Question: which of 16 crystals that contain gallium has a Debye temperature of 440.3 K, within 10.0 K? The Debye temperature is calculated with PET-OMAD-S in UPET, one candidate at a time.

From earlier calculations, the candidates have the following values of volume per atom.

| candidate | structure | volume per atom (Å³) |
|---|---|---|
| AlGaIn2As3P | Cm | 24.7 |
| Al2GaAsN2 | I-4m2 | 14.1 |
| AlGaBiAs | P3m1 | 27.0 |
| Ga5InAs2P4 | P1 | 21.8 |
| Al5GaInAs6P | Cm | 23.2 |
| NbGa3 | I4/mmm | 15.5 |
| AlGaInAs3 | P3m1 | 24.6 |
| GaN | wurtzite | 11.4 |
| Ga2In2SbP3 | Cmm2 | 24.7 |
| SrGa2Au3 | P6/mmm | 20.0 |
| NaGaSi | P4/nmm | 20.7 |
| AlGaIn3N5 | Cm | 13.5 |
| GaPd | CsCl type | 14.4 |
| Hf2AlGa | Cmmm | 18.1 |
| Al3Ga2InSb6 | P1 | 29.7 |
| GaInN2 | P3m1 | 13.4 |

For crystals that contain gallium, earlier results indicate that the Debye temperature is mostly lower where the volume per atom is larger. The search uses this to decide which candidate to try.

Al3Ga2InSb6 is calculated first. It gives 239.7 K.

This is too low. The next candidate is SrGa2Au3, whose volume per atom is smaller, at 20.0 Å³. It gives 191.5 K.

For SrGa2Au3, the value moved the wrong way. The volume per atom is not the only factor. The search goes on. Since the value is too low, a crystal with a smaller volume per atom is chosen next. This is GaN, with 11.4 Å³, and it gives 602.4 K.

By a straight line through the two latest results, the target lies near a volume per atom of 14.8 Å³. GaPd is closest among the rest, at 14.4 Å³, and gives 245.6 K.

The last two results, joined by a straight line, point to a volume per atom of about 12.8 Å³. GaInN2, at 13.4 Å³, is the closest left. It gives 447.2 K.

This crystal meets the target. Done.